## Search over biaxial strain in the (0001) plane for a chosen in-plane stress of Cd3SeS2 (P3m1)

At what biaxial strain in the (0001) plane does the in-plane stress of Cd3SeS2 (P3m1) come to 1.18 GPa within 0.10 GPa? I determined this with PBE calculations in GPAW. The available runs cover -1.5, -0.75, +0.75 and +1.5 % and nothing in between.

My first calculation is at −0.75 %. It gives −0.65 GPa. At this point the value was too low, and it is known that more stretching needs more tensile stress. Following that, I tried +0.75 %, which gave 0.64 GPa. Drawing a straight line through the last two results puts the target at about +1.38 %. At +1.5 %, the nearest setting I can use, the result is 1.25 GPa. This result meets the target within the tolerance, and three runs were enough.